We seek the pressure at which Mg2CdGe3O6 (Cm) has a volume per atom of 13.433 Å³, within 0.200 Å³. The answer comes from PBEsol calculations in GPAW. The calculations can be done at 0, 3, 6 and 9 GPa only.

First, a run at 0 GPa. It gives 13.961 Å³. The value so far is too high. It is known that pressure lowers the volume per atom. The next run therefore used 6 GPa and gave 12.280 Å³. By a linear estimate from the last two runs, the target lies near 1.9 GPa. The closest setting is 3 GPa. Its result is 13.005 Å³. Two neighbouring settings, 0 GPa and 3 GPa, bracket the target of 13.433 Å³. Their results both fall outside the tolerance. No other settings lie between them. The best is 3 GPa, with 13.005 Å³. Interpolating in a straight line gives about 1.7 GPa.